We look for a crystal with a Young's modulus of 270.57 GPa, give or take 7.00 GPa, among 9 crystals that contain silicon. Each candidate is calculated in turn with PBEsol in the unnamed code. The table below gives the volume per atom for each candidate, taken from earlier calculations.

\begin{tabular}{lr}
\hline
candidate & volume per atom (Å³) \\
\hline
MoSiC2 (R3m) & 11.467 \\
Pt6SiGe2 (P-62m) & 14.897 \\
TiTaSi4 (P2/c) & 14.041 \\
TaSi3C4 (P3m1) & 11.233 \\
ZnSiSb2 (I-42d) & 27.053 \\
ThLaPt4Si4 (Cmmm) & 17.726 \\
WSiC2 (R3m) & 11.513 \\
Si3Sn3N8 (Cc) & 13.367 \\
Ti3WSi4 (Pmm2) & 14.489 \\
\hline
\end{tabular}

In crystals that contain silicon, as earlier results show, the Young's modulus mostly decreases as the volume per atom becomes larger. This served as our guide in the search.

The first candidate is Ti3WSi4, and its Young's modulus comes out as 169.72 GPa. The result is below the target. We therefore pick TaSi3C4, whose volume per atom is smaller at 11.233 Å³, and obtain 299.06 GPa. A straight-line estimate through the latest two results gives a volume per atom of about 11.950 Å³. Of the candidates not yet calculated, WSiC2 lies nearest, at 11.513 Å³, and yields 295.99 GPa. The result is above the target. We therefore pick Si3Sn3N8, whose volume per atom is larger at 13.367 Å³, and obtain 173.10 GPa. The search is stopped at this point. Taken together, the results and the search rule place the volume per atom of the wanted crystal between 11.513 Å³ and 13.367 Å³, with 270.57 GPa as the aim. No untried candidate has a volume per atom inside that interval. The nearest value we obtained was 295.99 GPa, for WSiC2.